# Screening crystals of space group C2 for a given bulk modulus

The task is to find, among 15 crystals of space group C2, one with a bulk modulus within 7.0 GPa of 217.0 GPa. Each candidate requires a separate PET-MAD-S 1.6 calculation in UPET. Earlier calculations give the following values of mean nearest-neighbour distance for the candidates.

```
candidate     mean nearest-neighbour distance (Å)
Ta3Si5Ge                                    2.563
Si3Ge3P8                                    2.283
Si2Ge3PbN8                                  1.782
Al2In2SbAs3                                 2.533
Sc4ZnCdSe8                                  2.535
Si5Sn7                                      2.546
ZnCu3SiSn3P8                                2.313
Cd4GeSn3As8                                 2.576
Si5C7                                       1.745
Rb3NaH4                                     2.719
In5As2P3                                    2.574
TiTaSi2Ge2                                  2.575
Nb4P4SeS3                                   2.479
Na5LiBr2Cl4                                 2.736
Si2Ge3SnN8                                  1.777
```

For crystals of space group C2, earlier results indicate that the bulk modulus is mostly lower where the mean nearest-neighbour distance is larger. The search uses this as a guide.

1. Starting with ZnCu3SiSn3P8, the calculated bulk modulus is 75.7 GPa.
2. The result falls short of the target. The next candidate has a smaller mean nearest-neighbour distance: Si2Ge3SnN8 (1.777 Å), giving 213.5 GPa.

This is the crystal sought. The search is complete after two runs.